I searched for the pressure at which the isotopically pure lattice thermal conductivity at 300 K of GaN (wurtzite) is 356.94 W/(m K), give or take 4.00 W/(m K), using PET-MAD-S 1.6 in UPET 0.3.1. Runs are possible at 0, 4, 8 and 12 GPa and at no setting in between.

Starting at 0 GPa, the calculation gave 291.89 W/(m K). Because the starting run was at the edge of the settings and fell short, the candidates narrowed to one side. Running 8 GPa gave 356.29 W/(m K). That was close enough, so the search ended after two runs.